It is asked which of 10 crystals of two elements has a band gap of 2.46 eV, within 0.20 eV. The band gap is calculated with LDA in CP2K for one candidate at a time. All calculations were performed on structures that had been relaxed with r2SCAN beforehand. The table below lists the known mean atomic mass of each candidate.

```
candidate     structure  mean atomic mass (u)
Rb2Se      antifluorite                    83
Si7Ge              C2/m                    34
SiC            wurtzite                    20
Zr3Al          P6_3/mmc                    75
Mo3Sb7            Im-3m                   114
Ni4B3              Pnma                    38
LaCu5            P6/mmm                    76
Al2O3              C2/m                    20
TiO2               Pbcn                    27
Al2O3              Ia-3                    20
```

The selection makes use of the observation, from earlier results for crystals of two elements, that a higher mean atomic mass is mostly accompanied by a smaller band gap.

The search begins with Zr3Al, and its band gap is found to be 0.00 eV. A crystal with a lower mean atomic mass is needed because the last value is too low. The choice falls on Si7Ge (mean atomic mass 34 u), which gives 0.54 eV. To raise the result, a crystal with a lower mean atomic mass is required, and Al2O3 (C2/m), with 20 u, is selected. It gives 4.57 eV. From a straight line through the two most recent results, a mean atomic mass of about 27 u is expected to meet the target. The next candidate is TiO2, whose mean atomic mass of 27 u comes closest, and the result is 2.49 eV. Since this value lies within the tolerance, the crystal is identified as the one that was sought, four runs having been made in all.